**Data on Ba2LaRuO6 (R-3): mean nearest-neighbour distance versus pressure**

This section follows a search for the pressure that brings the mean nearest-neighbour distance of Ba2LaRuO6 (R-3) to 2.1578 Å, with a tolerance of 0.0010 Å, based on PET-OMat-S+D3(BJ) runs in UPET. Runs are available at 0, 1.5, 3 and 4.5 GPa and at no other settings, which means the setting in question can only be one of these.

At 0 GPa, the first value obtained is 2.1743 Å. It is known that pressure usually brings the atoms closer together. With the current value too high, this pointed the search toward 3 GPa, and the run there gave 2.1583 Å. This satisfies the tolerance, and the search is complete.